This search looks for the biaxial strain in the (111) plane at which the volume per atom of WS3 (ReO3 type) equals 25.9 Å³ within 0.1 Å³. Each run is an r2SCAN calculation in GPAW 26.7.0. Calculations can be run at -2.4, -1.2, 0, +1.2 and +2.4 %, but not at values in between or beyond these.

My first run is at 0 % and gives 25.4 Å³. At this point the result was too low. It is known that stretching a crystal usually gives it more volume, so the next run used +1.2 % and gave 25.6 Å³. From the last two runs, a linear estimate gives roughly +3.0 %. I use +2.4 %, as close as the settings allow, and get 25.9 Å³. So the answer is +2.4 %, with 25.9 Å³, found in three runs.